Using VASP with PBE, we looked for the biaxial strain in the (001) plane at which PtBiTe (P2_13) attains a density of 11.33 g/cm³, accepting results within 0.01 g/cm³. Runs are available at -0.5, 0, +0.5 and +1 % and at no other settings.

Beginning at 0 %, we find 11.39 g/cm³. The value so far is too high. Since stretching a crystal usually lowers its density, the next run moved to +0.5 %, which gave 11.33 g/cm³. This meets the target of 11.33 g/cm³ within the tolerance, which concludes the search.